I searched for the biaxial strain in the (001) plane at which the band gap of Zn2SeS (P-4m2) comes to 1.160 eV, with a tolerance of 0.010 eV, running LDA in Elk. Before these calculations, the geometries had already been relaxed with PBEsol. I can only run the calculations at 0, +1.5, +3 and +4.5 %, so the answer has to come from one of those settings.

At 0 % the first calculation gives 1.445 eV.
With the first run placed at one end of the range of settings and its result too high, all remaining candidates lie on a single side. Among them, +1.5 % comes next, and it gives 1.382 eV.
That moves toward the target but falls short, so I pushed on to +3 %. The result is 1.266 eV.
The straight line through the last two results hits the target around +4.4 %. The closest setting is +4.5 %, and that gives 1.158 eV.
This is close enough to 1.160 eV, so no further runs were needed.